## Thickness of a film with (11-20) faces as a control on the mean nearest-neighbour distance of NbN (WC type)

This search looks for the thickness of a film with (11-20) faces that brings the mean nearest-neighbour distance of NbN (WC type) to 2.15 Å within 0.01 Å. All runs use SevenNet-l3i5 in SevenNet. The available settings were limited to 4.4, 7.3, 10.3 and 13.2 Å.

The first run, at 13.2 Å, gives 2.19 Å. A value above the target came from the very first run, which used an extreme setting. Only the settings on the opposite side are left, and 10.3 Å is tried next, giving 2.17 Å. The last step went the right way but not far enough, so the next run is at 7.3 Å, further on. It gives 2.15 Å. That result lies close enough to 2.15 Å, so no further run is needed.